We want to find the biaxial strain in the (10-10) plane at which Pd (hcp) has a maximum zone-centre phonon frequency without LO shift of 204.21 cm⁻¹, allowing a tolerance of 1.00 cm⁻¹. The calculations use r2SCAN in VASP. Only the settings -2, -1, 0, +1 and +2 % were available for the runs.

The initial setting is 0 %, and it gives 213.04 cm⁻¹. The value is above the target. Since one run alone does not indicate the direction, we try −2 %, which gives 224.22 cm⁻¹. Drawing a straight line through the two most recent points gives roughly +1.6 % for the target. The closest setting we can use is +2 %, and it yields 194.46 cm⁻¹. A straight line through the last two runs reaches the target at about +0.7 %. The nearest available setting is +1 %, which gives 204.50 cm⁻¹. This lies within the tolerance, which completes the search.